The mean nearest-neighbour distance of NaGaS2 (I-42d) as a function of share of Na replaced by Li

For NaGaS2 (I-42d), we seek the share of Na replaced by Li at which the mean nearest-neighbour distance comes to 2.406 Å within 0.004 Å, using PET-MAD-S 1.6 calculations in UPET 0.3.1. Calculations are available only at 0, 25, 50, 75 and 100 %, so the answer must be chosen from these settings.

A first calculation at 25 % yields 2.382 Å. This is too low, and one run does not show which way to go, so a second run follows at 50 %. It gives 2.361 Å. After the step in the wrong direction, the search reverses and continues at 0 % with a result of 2.405 Å. The target of 2.406 Å is thereby reached within the tolerance, after three runs in total.